### Tuning the mean nearest-neighbour distance of GaIn3O6 (R3) through the biaxial strain in the (0001) plane

Using r2SCAN in VASP, we seek the biaxial strain in the (0001) plane for which the mean nearest-neighbour distance of GaIn3O6 (R3) comes to 2.0502 Å, allowing a tolerance of 0.0010 Å. Because the runs could be performed only at -1, 0, +1 and +2 %, the search for the wanted value is restricted to these settings.

The search opens with a run at -1 %, which gives 2.0403 Å. The value so far was too low. Because stretching a crystal usually moves its atoms apart, the next run used +1 %, which gave 2.0592 Å.

A straight line through the last two runs reaches the target at about 0.0 %. The nearest available setting is 0 %, which gives 2.0495 Å. The value is therefore acceptable, and the search concludes after three runs in total.